We search for the pressure that sets the maximum zone-centre phonon frequency without LO shift of ZrCo2Si2 (I4/mmm) to 558 cm⁻¹ within 4 cm⁻¹. Each run uses PET-OMAD-S in UPET. Calculations are available only at 0, 5, 10, 15 and 20 GPa.

Our first run uses 0 GPa and returns 505 cm⁻¹. A value that is too low results from the first, extreme setting. Only the settings on one side stay in play. 10 GPa follows and gives 558 cm⁻¹. The search is complete after two runs, as this result lies within the tolerance.